Among 12 crystals that contain titanium, the workflow seeks one with a formation energy within 0.1000 eV/atom of -2.6996 eV/atom, calculating the formation energy with LDA in SIESTA for one candidate at a time.

Each candidate's mean nearest-neighbour distance, as obtained in earlier calculations, is given here.

```json
[
  {"candidate": "TiCu", "structure": "WC type", "mean nearest-neighbour distance (Å)": 2.6041},
  {"candidate": "TiTaO4", "structure": "Cmmm", "mean nearest-neighbour distance (Å)": 1.9742},
  {"candidate": "ZrTiSn2S8", "structure": "P2/m", "mean nearest-neighbour distance (Å)": 2.4981},
  {"candidate": "Hf4TiNbN6", "structure": "P3m1", "mean nearest-neighbour distance (Å)": 2.1955},
  {"candidate": "TiNiGe2", "structure": "Pmn2_1", "mean nearest-neighbour distance (Å)": 2.4278},
  {"candidate": "TiAlWC", "structure": "P-3m1", "mean nearest-neighbour distance (Å)": 2.2547},
  {"candidate": "CdTiO3", "structure": "Pmc2_1", "mean nearest-neighbour distance (Å)": 1.9885},
  {"candidate": "Hf2Ti3N5", "structure": "I4/mmm", "mean nearest-neighbour distance (Å)": 2.1103},
  {"candidate": "BaTiSnPbO6", "structure": "F-43m", "mean nearest-neighbour distance (Å)": 2.1302},
  {"candidate": "Ti2W2Se7S", "structure": "Pm", "mean nearest-neighbour distance (Å)": 2.4965},
  {"candidate": "Ti2V2CN", "structure": "I-4m2", "mean nearest-neighbour distance (Å)": 1.9711},
  {"candidate": "ZrTi2CoSi4", "structure": "Pmm2", "mean nearest-neighbour distance (Å)": 2.4296}
]
```

Among crystals that contain titanium, earlier results show that a larger mean nearest-neighbour distance mostly goes with a higher formation energy. This guides the choice of candidates.

First, ZrTiSn2S8 is calculated. Its formation energy is -1.1235 eV/atom.

Since the value is too high, the next candidate is Hf4TiNbN6, whose mean nearest-neighbour distance is smaller (2.1955 Å). Result: -2.2749 eV/atom.

The linear estimate from the last two results is a mean nearest-neighbour distance of about 2.0839 Å. The closest candidate left is Hf2Ti3N5, at 2.1103 Å, which gives -2.4251 eV/atom.

Next, with a smaller mean nearest-neighbour distance: CdTiO3 (1.9885 Å), giving -2.7075 eV/atom.

The search stops here, since this crystal matches -2.6996 eV/atom.